The 9 crystals that contain aluminium considered here are calculated one at a time with HSE06 in VASP 6.6.1, until one gives a minimum direct gap of 1.695 eV within 0.090 eV. Before these calculations, the structures were relaxed with r2SCAN.

The known mean atomic masses of the candidates are as follows.

```
candidate         mean atomic mass (u)
Al6SbAs5 (P3m1)                     55
AlGa5As2P4 (Cm)                     54
TiMnAlPt (F-43m)                    81
GaAl3N4 (Pmm2)                      26
GaAl3As4 (P-43m)                    56
Al3B2As2P3 (R3m)                    35
Al4InSb5 (R3m)                      83
ScAlN2 (P-6m2)                      25
YSc2AlO6 (R-3)                      30
```

Among crystals that contain aluminium, a higher mean atomic mass has mostly gone with a smaller minimum direct gap in earlier results, and the choice is guided by this. GaAl3As4 is taken first. Its minimum direct gap is 2.097 eV. The result exceeds the target. The next candidate is therefore TiMnAlPt, whose mean atomic mass is higher at 81 u, and it yields 1.732 eV. This crystal meets the target within the tolerance and is the one sought, found after two runs.